Using LDA in SIESTA, we determine at which biaxial strain in the (001) plane the in-plane stress of PdBi2 (I4/mmm) comes to 1.174 GPa, within 0.300 GPa. Keep in mind that runs exist only for -2.4, -1.2, +1.2 and +2.4 %, so the answer must be one of these settings.

At −1.2 %, the starting point, the result is −1.439 GPa. Because more stretching needs more tensile stress, a result that is too low tells us which side to search on. The next run uses +2.4 % and gives 2.705 GPa.

Drawing a straight line through the last two points gives about +1.1 % for the target. The nearest setting we can use is +1.2 %. It gives 1.378 GPa. That result is close enough to the target of 1.174 GPa, and no further runs are needed.